**Finding the share of Ru replaced by Al that gives ScRu (CsCl type) the wanted transverse speed of sound**

Let's find which share of Ru replaced by Al brings the transverse speed of sound of ScRu (CsCl type) to 3.742 km/s, within 0.070 km/s. The calculations use PET-OMat-S in UPET. We can only run the calculation at a fixed set of settings, namely 0, 25, 50 and 75 %.

Starting at 25 %, the result is 3.061 km/s. The result is too low. To find out which direction helps, we make a second run at 0 %, which comes out at 2.463 km/s. Using a straight line through the two latest runs, we'd expect the target at about 53 %. We run the nearest setting, 50 %, and get 3.240 km/s. A straight line through the last two results hits the target at roughly 82 %. The nearest setting to that is 75 %, which gives 3.779 km/s. Since this is within the tolerance of the target value, there is no need for another run.